**Finding the right biaxial strain in the (100) plane for a chosen mean nearest-neighbour distance in LiNi3Cu3Sn (Amm2)**

The aim is to find the biaxial strain in the (100) plane that gives LiNi3Cu3Sn (Amm2) a mean nearest-neighbour distance of 2.5049 Å, within 0.0020 Å. This is worked out with a series of calculations using SevenNet-0 in SevenNet. Results can be obtained for -2.4, -1.6, -0.8 and 0 % and nothing in between.

The first run, at 0 %, gives 2.5283 Å. With the current value too high, we can use a simple physical fact. Stretching a crystal usually moves its atoms apart. Following this, the search moves to -1.6 % and obtains 2.5039 Å. This meets the target of 2.5049 Å within the tolerance, so no further runs are needed. In all, the search took two runs. An interpolation between the runs suggests that exactly 2.5049 Å would come at about -1.534 %.